Among 10 crystals that contain barium, one with a longitudinal speed of sound of 4.002 km/s, within 0.100 km/s, is sought. The longitudinal speed of sound is obtained with SevenNet-0 in SevenNet, one candidate per run.

For each candidate, the mean atomic mass is available in advance:

```json
[
  {"candidate": "Ba3SiS", "structure": "Pm-3m", "mean atomic mass (u)": 94.43},
  {"candidate": "BaGe2O5", "structure": "P-1", "mean atomic mass (u)": 45.32},
  {"candidate": "BaNaTi2O6", "structure": "P4/mmm", "mean atomic mass (u)": 35.20},
  {"candidate": "BaSr2Nb3O9", "structure": "P-3m1", "mean atomic mass (u)": 49.02},
  {"candidate": "BaS", "structure": "rock salt", "mean atomic mass (u)": 84.70},
  {"candidate": "Ba2Ca2Zn3HgO8", "structure": "P4/mmm", "mean atomic mass (u)": 54.97},
  {"candidate": "BaSrRu2O6", "structure": "Imm2", "mean atomic mass (u)": 52.31},
  {"candidate": "BaGa3Sn2", "structure": "P-3m1", "mean atomic mass (u)": 97.32},
  {"candidate": "BaSrPb2HF7", "structure": "Amm2", "mean atomic mass (u)": 64.45},
  {"candidate": "BaSbO3", "structure": "R-3", "mean atomic mass (u)": 61.42}
]
```

The candidates are crystals that contain barium. For such crystals that contain barium, earlier results link a higher mean atomic mass with a lower longitudinal speed of sound in most cases. The choice relies on this link. The first candidate is BaSbO3, with a longitudinal speed of sound of 5.470 km/s. The result is too high, so the next candidate has a higher mean atomic mass: BaS, at 84.70 u. It gives 3.950 km/s. This crystal meets the target, which ends the search.